What biaxial strain in the (001) plane puts the maximum atomic spin moment of Mn2AlAu (Pmmm) at 2.885 μB? Within 0.008 μB is good enough. We try settings one by one with PBEsol in VASP 6.6.1. We can't pick any setting we like. We can run at -1.5, -0.75, 0, +0.75 and +1.5 %, and only there.

The first run is at 0 %, and it gives 2.922 μB. That's too high. One run doesn't tell us which way to go. So we try +1.5 % next. It gives 3.012 μB. The straight line through the last two results reaches the target near -0.62 %. So next is -0.75 %, the closest we have. That gives 2.881 μB. That is close enough to 2.885 μB. The search is done after three runs.